Screening crystals that contain tin for a target Young's modulus

Which of 13 crystals that contain tin has a Young's modulus of 109.9 GPa? A deviation of up to 10.0 GPa is accepted. The Young's modulus is computed with GFN1-xTB in tblite, for one crystal after another. For each candidate, the volume per atom is already known from earlier calculations. The table shows these values.

```
candidate          volume per atom (Å³)
Si3Ge3SnC (Cm)                    20.31
Si3Ge2SnC2 (Cmm2)                 16.30
SiGeSn2 (Imm2)                    27.80
SiSn7 (P-43m)                     32.48
Si7GeSn2 (Imm2)                   23.96
Si6GeSnC8 (Cm)                    11.61
Si7Sn (Amm2)                      22.97
Si4GeSn3 (P2)                     24.79
Si5SnC6 (C2)                      11.54
Si3Sn7 (R3m)                      30.06
Si10GeSn4C (Pm)                   21.84
Si4SnC3 (P3m1)                    13.86
SiGe2Sn (P-4m2)                   25.24
```

For crystals that contain tin, earlier results show a trend. Where the volume per atom is larger, the Young's modulus is mostly lower. The choice of candidates follows this trend.

The first candidate is SiSn7. Its Young's modulus comes out as 50.1 GPa. This result is too low. The next candidate therefore has a smaller volume per atom. It is SiGeSn2, with a volume per atom of 27.80 Å³. Its result is 58.8 GPa. The value is too low. Si7GeSn2 is calculated next, because its volume per atom of 23.96 Å³ is smaller. The result is 89.0 GPa. A straight line through the last two results puts the target at a volume per atom of about 21.30 Å³. Among the remaining candidates, Si10GeSn4C comes nearest, at 21.84 Å³. It gives 79.4 GPa. The result for Si10GeSn4C moved away from the target, against the rule of thumb. So the volume per atom is not all that counts. The search continues. Since the value is too low, the next crystal needs a smaller volume per atom. Si3Ge3SnC has a volume per atom of 20.31 Å³. Its calculated value is 106.8 GPa. This crystal meets the tolerance. The search among candidates is complete.